# Picking a crystal by its minimum direct gap from crystals that contain silicon

One of 11 crystals that contain silicon is wanted whose minimum direct gap is 3.2 eV within 0.2 eV. The minimum direct gap comes from LAK runs in VASP 6.6.1, one crystal per run. Relaxation of the structures had been done earlier, with PBE. The mean atomic mass of each candidate is already known:

\begin{tabular}{lr}
\hline
candidate & mean atomic mass (u) \\
\hline
SnSiO4 (R-3m) & 35 \\
Mg2HfSiO6 (R3) & 35 \\
SiGe3 (P6\_3mc) & 61 \\
Si2GeN4 (P2\_1/m) & 26 \\
Mg3SiO5 (R3m) & 20 \\
SiGeSn2 (P3m1) & 85 \\
SiO2 (C2) & 20 \\
Si3Sn (R-3m) & 51 \\
ZrSiC2 (P6\_3mc) & 36 \\
Si3Ge3N8 (P-6) & 30 \\
Ti3SiO8 (C2/m) & 25 \\
\hline
\end{tabular}

The mean atomic mass serves as a guide here, since earlier results for crystals that contain silicon show that a higher mean atomic mass mostly comes with a smaller minimum direct gap.

We start with Si3Ge3N8 and obtain 3.8 eV. The result is above the target. We move to a higher mean atomic mass and take ZrSiC2 (36 u), which gives 1.2 eV. Below the target. Next is SnSiO4, whose mean atomic mass is lower at 35 u, with a result of 3.3 eV. This crystal is the one sought, and the search ends here.